### Mean nearest-neighbour distance of TaB2 (P6/mmm) as a function of strain along [11-20] under uniaxial stress

The aim is to find the strain along [11-20] under uniaxial stress at which the mean nearest-neighbour distance of TaB2 (P6/mmm) equals 1.9956 Å to within 0.0020 Å. Calculations were performed with PBE in GPAW 26.7.0. Within this data set, the setting takes the values -3.6, -2.4, -1.2 and 0 % only.

A first run was made at 0 %. It gives 2.0065 Å.
The value obtained so far is too high, and stretching a crystal usually moves its atoms apart. The search therefore moved to -2.4 %, where the result is 1.9825 Å.
A straight line through the last two runs reaches the target at about -1.1 %. The nearest available setting is -1.2 %, which gives 1.9944 Å.
This is within the tolerance, and the search ends after three runs.

The runs are collected below in the order in which they were made.

| strain (%) | mean nearest-neighbour distance (Å) |
|---|---|
| 0 | 2.0065 |
| -2.4 | 1.9825 |
| -1.2 | 1.9944 |